### Pressure and the minimum optical phonon frequency of Co (hcp)

At which pressure does the minimum optical phonon frequency of Co (hcp) reach 183.2 cm⁻¹, within 1.0 cm⁻¹? We answer this with PBEsol calculations in VASP 6.6.1. Only the settings 0, 5, 10, 15 and 20 GPa are available for runs.

The search begins at 0 GPa, with a result of 161.9 cm⁻¹. Since the first run already sat at the end of the range and fell short of the target, only settings on one side are left. Next is 10 GPa: 173.0 cm⁻¹. A straight line through the two latest runs hits the target near 19.2 GPa, so the next run is at 20 GPa. It gives 182.8 cm⁻¹. With this result inside the tolerance, the search is complete.